# Finding the right band gap among crystals of space group R3c

This search goes through 11 crystals of space group R3c looking for a band gap of 4.1 eV (tolerance 0.2 eV). Each candidate is calculated on its own, using mBJ in VASP. Structures come from an earlier relaxation with PBE. The mean atomic mass of each candidate is already known:

| candidate | mean atomic mass (u) |
|---|---|
| Ag3SbSe3 | 97.47 |
| ScGaS3 | 42.17 |
| LuAlO3 | 49.99 |
| Ag3AsSe3 | 90.78 |
| AlGaS3 | 38.58 |
| LiNbS3 | 39.21 |
| Ag3PSe3 | 84.50 |
| Ag3BiSe3 | 109.93 |
| GaInS3 | 56.14 |
| ScAlO3 | 23.99 |
| AlInO3 | 37.96 |

The choice is guided by earlier results for crystals of space group R3c, where a higher mean atomic mass mostly came with a smaller band gap. The first run is AlGaS3, giving 2.4 eV. Below target. Next is ScAlO3, with a lower mean atomic mass (23.99 u). Result: 5.8 eV. A straight line through the last two results puts the target at a mean atomic mass of about 31.29 u. Of those left, AlInO3 (37.96 u) is closest, and it gives 4.0 eV. This is the crystal we were looking for, found after three runs.